Picking one of the sheets that contain titanium by its energy above the bulk

The task is to pick out, from 10 sheets that contain titanium, a crystal whose energy above the bulk is 0.429 J/m² within 0.006 J/m². Each candidate is calculated in turn with rev-vdW-DF2, using VASP 6.6.1. Here is the mean nearest-neighbour distance of each candidate, as known from earlier calculations:

```json
[
  {"candidate": "TiTe2", "form": "3 layers", "mean nearest-neighbour distance (Å)": 2.77},
  {"candidate": "Hf2TiSe6", "form": "2 layers", "mean nearest-neighbour distance (Å)": 2.61},
  {"candidate": "TiMnSe3", "form": "2 layers", "mean nearest-neighbour distance (Å)": 2.54},
  {"candidate": "TiGeO3", "form": "2 layers", "mean nearest-neighbour distance (Å)": 1.93},
  {"candidate": "Hf4TiSnS12", "form": "single layer", "mean nearest-neighbour distance (Å)": 2.51},
  {"candidate": "TiSnSe2S2", "form": "2 layers", "mean nearest-neighbour distance (Å)": 2.51},
  {"candidate": "TiCrS4", "form": "single layer", "mean nearest-neighbour distance (Å)": 2.36},
  {"candidate": "TiZnAs2S8", "form": "single layer", "mean nearest-neighbour distance (Å)": 2.22},
  {"candidate": "ZrTiTe4", "form": "2 layers", "mean nearest-neighbour distance (Å)": 2.81},
  {"candidate": "Hf2TiSe3S3", "form": "single layer", "mean nearest-neighbour distance (Å)": 2.53}
]
```

In earlier results for sheets that contain titanium, the ones with a larger mean nearest-neighbour distance were mostly also the ones with a higher energy above the bulk, and that guided the order of the search.

The first candidate was Hf2TiSe3S3, with an energy above the bulk of 0.339 J/m².

Since the result is below the target, I moved to a larger mean nearest-neighbour distance and took ZrTiTe4 (2.81 Å), which gave 0.431 J/m².

Since that is close enough to 0.429 J/m², this crystal is the one the search was meant to find, and the search ends after two runs.